# TiW (CsCl type): setting the in-plane stress by biaxial strain in the (001) plane

The question is which biaxial strain in the (001) plane brings the in-plane stress of TiW (CsCl type) to 1.922 GPa, within 0.200 GPa. Calculations with PBEsol in VASP 6.6.1 answer it. The set of possible settings is limited to -1, -0.5, +0.5 and +1 %.

First setting: -1 %. Result: -1.707 GPa.

So far the result is too low. Since more stretching needs more tensile stress, the next setting is +0.5 %. It gave 1.091 GPa.

A straight line through the last two runs reaches the target near +0.95 %. The nearest available setting is +1 %. It gives 1.892 GPa.

This meets the target of 1.922 GPa within the tolerance. The search stops after three runs.

Run log, in order of execution:

```
strain (%),in-plane stress (GPa)
-1,-1.707
0.5,1.091
1,1.892
```